Bulk modulus of crystals that contain lithium: selection of a candidate

This section searches 11 crystals that contain lithium for a bulk modulus of 33 GPa, with a tolerance of 1 GPa. The bulk modulus of each candidate is computed in turn with LAMMPS at the MEAM level. From earlier calculations, the mean nearest-neighbour distance of each candidate is known. The values are given in the following table.

| candidate | structure | mean nearest-neighbour distance (Å) |
|---|---|---|
| Li3Mg | Fm-3m | 2.979 |
| LiMg2 | P-6m2 | 3.037 |
| LiMg | CsCl type | 2.951 |
| LiMg2 | P-62m | 3.116 |
| LiMg3 | Fm-3m | 3.059 |
| LiMg7 | Im-3m | 3.078 |
| Li5Mg3 | Cmmm | 2.932 |
| LiMg2 | P-3m1 | 3.062 |
| Li3Mg5 | Im-3m | 3.016 |
| LiMg2 | P6_3/mmc | 3.002 |
| Li7Mg | Im-3m | 2.996 |

The choice was guided by earlier results for crystals that contain lithium, in which a larger mean nearest-neighbour distance mostly comes with a higher bulk modulus.

The search begins with LiMg, which gives 21 GPa.

The value is under the target. Next is LiMg3, whose mean nearest-neighbour distance is larger, at 3.059 Å. The result is 30 GPa.

A straight line through the last two results puts the target at a mean nearest-neighbour distance of about 3.095 Å. Of the crystals left, LiMg7 comes nearest, at 3.078 Å, and gives 34 GPa.

With this result the search is complete: this crystal is the one required.